# Finding the biaxial strain in the (110) plane that gives ZnIn4CdO8 (F-43m) a chosen volume per atom

This search looks for the biaxial strain in the (110) plane that gives ZnIn4CdO8 (F-43m) a volume per atom of 13.71 Å³, to within 0.02 Å³. Each run is a MACE-MPA-0 calculation in MACE. Runs can be made at -1, 0, +1 and +2 % only.

At 0 %, the first result is 13.86 Å³. So far the value was too high. The search moved to −1 % because stretching a crystal usually gives it more volume. This run gave 13.71 Å³. The target is reached at −1 %, with 13.71 Å³.